Finding the right density among crystals of space group P6/mmm

Using VASP 6.6.1 with PBE, we calculate the density of 15 crystals of space group P6/mmm one at a time until one comes within 0.200 g/cm³ of 1.830 g/cm³.

The candidates and their known mean atomic mass are as follows.

| candidate | mean atomic mass (u) |
|---|---|
| NbAg3 | 104 |
| WTe3Cl2 | 106 |
| In4Ru | 112 |
| InSe5 | 85 |
| TaO5 | 43 |
| La3Pt2As | 147 |
| HoNb2As3 | 96 |
| K3Zr2S | 55 |
| Sc2BP3 | 32 |
| Zn3SnO3 | 52 |
| Sr3Zn2H | 66 |
| Ca2Be | 30 |
| YbB2 | 65 |
| Mg7Se | 31 |
| Sr3Ti2O3 | 51 |

Earlier work on crystals of space group P6/mmm suggests a helpful rule for them: where the mean atomic mass is higher, the density is mostly higher as well. This guides the choice. Our first calculation, for K3Zr2S, yields 2.890 g/cm³. With the result above the target, we try TaO5, whose mean atomic mass of 43 u is lower. Its result is 7.129 g/cm³. Against the rule of thumb, the result for TaO5 moved away from the target, so the mean atomic mass is clearly not all that counts. The search continues. Since the result is above the target, the next candidate should have a lower mean atomic mass. We pick Ca2Be (30 u), which gives 1.926 g/cm³. This crystal fits the target of 1.830 g/cm³, which ends the search.